## Screening films with (110) faces that contain mercury for a target surface energy

Aim: among 9 films with (110) faces that contain mercury, find one with a surface energy of 0.671 J/m², within 0.020 J/m². Candidates are calculated one by one with r2SCAN in VASP.

Earlier calculations give the following mean nearest-neighbour distance for the candidates.

| candidate | crystal structure | film | mean nearest-neighbour distance (Å) |
|---|---|---|---|
| CaHg(110) | CsCl type | 7.9 Å | 3.21 |
| CdHgS2(110) | Pmn2_1 | 14.6 Å | 2.50 |
| HgTe(110) | zinc blende | 13.8 Å | 2.78 |
| HgCdTe2(110) | Pmc2_1 | 8.0 Å | 2.77 |
| LiHg(110) | CsCl type | 9.2 Å | 2.82 |
| HgS(110) | zinc blende | 12.5 Å | 2.50 |
| YHg(110) | CsCl type | 15.6 Å | 3.18 |
| CsYHgSe3(110) | Cmcm | 8.1 Å | 2.81 |
| HgSe(110) | zinc blende | 13.0 Å | 2.61 |

The choice of candidate relies on earlier results for films with (110) faces that contain mercury, in which a larger mean nearest-neighbour distance mostly came with a higher surface energy.

Starting with HgTe(110), the surface energy comes out as 0.148 J/m². A larger mean nearest-neighbour distance should raise the result. Candidate CaHg(110) (3.21 Å) gives 0.670 J/m². That matches the target within tolerance. The search ends with this crystal.